Among 10 films that contain zinc, we looked for one with an electron affinity of 4.0 eV, within 0.1 eV. The electron affinity was calculated with LAK in VASP 6.6.1, candidate by candidate. The crystal structures had been relaxed with PBEsol before these calculations.

The table shows the band gap of the candidates, as found in earlier calculations.

| candidate | crystal structure | film | band gap (eV) |
|---|---|---|---|
| MgZnGe3O8(100) | – | 10 Å, Zn at the surface | 3.89 |
| Sr3Zn2S5(001) | – | 15 Å, Zn at the surface | 0.81 |
| MgZnNF(11-20) | P-6m2 | 7.0 Å | 1.70 |
| ZnSe(10-10) | wurtzite | 13.8 Å | 2.51 |
| MgZn2CdTe4(010) | Cm | 4.4 Å | 2.75 |
| ZnCdTeSe(11-20) | P3m1 | 4.3 Å | 2.83 |
| Mg3ZnSnO5(100) | – | 9 Å, Sn at the surface | 1.09 |
| Zn5TeSeS3(100) | Imm2 | 7.9 Å | 2.10 |
| Mg2ZnCdS4(11-20) | R-3m | 3.7 Å | 3.20 |
| Zn3HgS4(010) | Cm | 5.8 Å | 2.70 |

The choice followed earlier results for films that contain zinc. In these, the electron affinity was mostly smaller where the band gap was larger.

MgZnNF(11-20) was calculated first. The electron affinity was 3.0 eV. The result was below the target. We chose Sr3Zn2S5(001), whose band gap was smaller at 0.81 eV. It gave 6.0 eV. We drew a straight line through the last two results. It reached the target at a band gap of about 1.40 eV. The closest remaining candidate was Mg3ZnSnO5(100) (1.09 eV). It gave 4.3 eV. The search ended without a match. The results so far and the search rule put the wanted band gap between 1.09 eV and 1.70 eV. No untried candidate lay in that range. The closest result was that of Mg3ZnSnO5(100), at 4.3 eV.